Screening of crystals of space group P-4m2 for a target minimum direct gap

Calculations with SCAN in VASP are used to find, among 11 crystals of space group P-4m2, one with a minimum direct gap of 3.66 eV within 0.10 eV. Each calculation treats a single candidate. The following table lists the candidates together with their volume per atom, taken from earlier calculations.

```
candidate  volume per atom (Å³)
ScInN2                   15.038
AlBN2                     8.030
Cd2SeS                   26.843
ScAlN2                   12.346
ScGaN2                   12.928
ScBN2                     9.697
Ga3InN4                  12.335
Ga2SbP                   24.265
InAlSb2                  31.849
MgZnTe2                  30.884
Al2SbAs                  25.962
```

For crystals of space group P-4m2, previous calculations indicate that the minimum direct gap is mostly smaller where the volume per atom is larger. The candidates are selected on this basis. For Ga3InN4, the first candidate, the calculation gives 1.17 eV. The result falls short of the target. The next candidate is therefore AlBN2, whose volume per atom is smaller at 8.030 Å³. Its result is 3.59 eV. Since this crystal matches the target of 3.66 eV, the search concludes with it.